I looked for the strain along [0001] under uniaxial stress at which the static permittivity of MgZnO2 (R-3m) reaches 22.1, within 0.2, by calculating it with PBE in VASP. Only 0, +1.5, +3 and +4.5 % can be used as settings.

I started at 0 %, which gives 18.2. The value from the first run, taken at an end of the range, was too low. The settings left to try all lie on the same side of it. Of these, +1.5 % is next, with a result of 19.2.

Since the last step did not go far enough, I moved on to +3 % and obtained 20.5. Drawing a straight line through the two most recent results puts the target at roughly +4.8 %. The nearest setting I can use is +4.5 %. It gives 22.1. That is close enough to the target of 22.1, and no further runs were needed.